In search of the right biaxial strain in the (100) plane: the band gap of GeO2 (rutile)

Calculations with PW91, performed in VASP, are used to locate the biaxial strain in the (100) plane at which GeO2 (rutile) has a band gap of 0.87 eV, within 0.02 eV. Calculations are available only at the following settings: -0.75, 0, +0.75 and +1.5 %.

The first run, at 0 %, gives 1.05 eV. The value exceeds the target. Since one point alone gives no direction, a further run follows at +0.75 %, yielding 0.94 eV. A straight line through the last two runs reaches the target at about +1.23 %. The nearest available setting is +1.5 %, which gives 0.86 eV. This meets the target within the tolerance, and three runs were needed in all.